**Screening crystals that contain nitrogen for a given density**

This section searches 11 crystals that contain nitrogen for a crystal with a density of 13.9 g/cm³, allowing a deviation of 0.3 g/cm³. Calculations with PET-OMAD-S in UPET 0.3.1 are carried out for one candidate after another.

Before the search, the mean atomic mass of all candidates is known. The values are given below.

```
candidate          mean atomic mass (u)
Ti4Mo3N7 (C2/m)                      41
TaNbRuN3 (Amm2)                      69
In5BN6 (Cm)                          56
ZrTaNb2N4 (P-6m2)                    64
BaZrN2 (P4/nmm)                      64
AlB5As2N4 (Cm)                       24
AlGaPN (Pmm2)                        35
V2N (P-31m)                          39
Ti7NbN8 (C2/m)                       34
Hf5CN4 (R-3m)                        96
NbMo2CN2 (P3m1)                      54
```

Earlier results for crystals that contain nitrogen show that those with a higher mean atomic mass mostly have a higher density. This guides the choice of candidates.

Starting with V2N, the search obtains a density of 6.3 g/cm³.

Since the result is below the target, a crystal with a higher mean atomic mass is chosen next. This is Hf5CN4, whose mean atomic mass is 96 u, and its result is 13.8 g/cm³.

This crystal meets the target of 13.9 g/cm³ within the tolerance, and the search ends after two runs.